Target: a mean nearest-neighbour distance of 2.4893 Å ± 0.0010 Å for GaInAs2 (Pmn2_1). The setting varied is thickness of a film with (100) faces, and each run is an r2SCAN calculation in VASP 6.6.1. The available settings are limited to 4.1, 8.3, 12.4 and 16.5 Å.

Starting at 8.3 Å, the value obtained is 2.4794 Å. The result is under the target, but one run alone gives no direction. At 12.4 Å, the value is 2.4859 Å.

The change was in the right sense but insufficient, so 16.5 Å is tried, with a result of 2.4888 Å. The value is accepted, being within the tolerance, and the search ends.